A target maximum zone-centre phonon frequency without LO shift among crystals of space group Pm

This brief searches 10 crystals of space group Pm for a maximum zone-centre phonon frequency without LO shift of 251.88 cm⁻¹ within 20.00 cm⁻¹. Candidates are calculated one by one with MACE-MPA-0 in MACE. The table gives the known mean atomic mass for every candidate.

| candidate | mean atomic mass (u) |
|---|---|
| HfSi5C6 | 32.6 |
| Al10Co3PtRh | 49.6 |
| Al10Ni3PtRh | 49.6 |
| VCo3Ni2SiGe2 | 57.6 |
| NiPt3Si4 | 94.5 |
| Fe2NiPtB4 | 51.1 |
| Zr2TiMoSi4 | 54.8 |
| Ge2BiSb3Te8 | 124.3 |
| TiInH2O4 | 28.6 |
| CoNi2AgGe4 | 71.8 |

For crystals of space group Pm, earlier data link a higher mean atomic mass to a lower maximum zone-centre phonon frequency without LO shift in most cases, and this steers the selection.

1. The search starts with Zr2TiMoSi4, which gives 377.60 cm⁻¹.
2. The last result is too high, so a crystal with a higher mean atomic mass comes next: CoNi2AgGe4, at 71.8 u. It gives 256.03 cm⁻¹.

This crystal is the one sought, and the search ends.